## Finding the pressure at which Ni2PdRuSi2Ge2 (Pm) has the desired lattice parameter c

For Ni2PdRuSi2Ge2 (Pm), the pressure is sought at which the lattice parameter c equals 11.0767 Å to within 0.0100 Å. The calculations use PET-OMat-S in UPET. Calculations are possible at 0, 5, 10 and 20 GPa and at no other settings.

The search begins at 0 GPa, with a result of 11.2817 Å.
The value obtained is too high. Physically, pressure usually shortens the lattice parameters. The search accordingly proceeds to 10 GPa, with a result of 11.1648 Å.
Drawing a straight line through the last two results places the target at about 17.5 GPa. The run is made at 20 GPa, the nearest setting, and gives 11.0780 Å.
The result lies within the tolerance of the target value, so the search is complete after three runs.

The runs described above are tabulated here in chronological order.

| pressure (GPa) | c (Å) |
|---|---|
| 0 | 11.2817 |
| 10 | 11.1648 |
| 20 | 11.0780 |